The question here is which of 15 films with (110) faces has an ionisation energy of 4.329 eV, within 0.100 eV. We calculate the ionisation energy one candidate at a time, with PBE in the unnamed code. The table below lists the band gap of each candidate, taken from earlier calculations.

```
candidate        crystal structure                    film  band gap (eV)
Ge(110)                    diamond        18.3 Å, H-capped           0.29
AlP(110)               zinc blende                   3.9 Å           2.30
BAs(110)               zinc blende                   8.5 Å           0.47
Sb4Te3Se3(110)                C2/m                  14.0 Å           0.62
Y2Sc3N5(110)                I4/mmm                   9.4 Å           0.15
MgSiP2(110)                  I-42d                  12.2 Å           1.18
Mg2As2O7(110)                 C2/m                   5.2 Å           3.26
Si2GeC(110)                 Pmn2_1                  12.7 Å           0.23
B7P5N2(110)                      –  11 Å, N at the surface           0.39
Li2S(110)             antifluorite                   4.0 Å           3.44
ZnTe(110)              zinc blende                   6.6 Å           1.70
Sc2AlN3(110)                I4/mmm                   8.8 Å           0.78
Pb6Te2SeS3(110)               P2/m                  11.5 Å           0.53
AlN(110)               zinc blende                   4.6 Å           1.59
GaP(110)               zinc blende                  11.7 Å           1.21
```

For films with (110) faces, earlier calculations suggest that band gap and ionisation energy tend to rise together. The choice of the next candidate follows this trend.

The first candidate is Pb6Te2SeS3(110), and its ionisation energy comes out at 4.658 eV. Too high, so we pick a candidate with a smaller band gap. Y2Sc3N5(110) has 0.15 eV and gives 3.226 eV. Going by a straight line through the last two points, the target should sit at a band gap of about 0.44 eV. The best match still available is BAs(110), with 0.47 eV. Its result is 5.193 eV. The last two results, joined by a straight line, point to a band gap near 0.33 eV. Running Ge(110), whose band gap of 0.29 eV is the nearest among those left, gives 4.285 eV. Since the value is within the tolerance, this is the crystal the search was meant to find.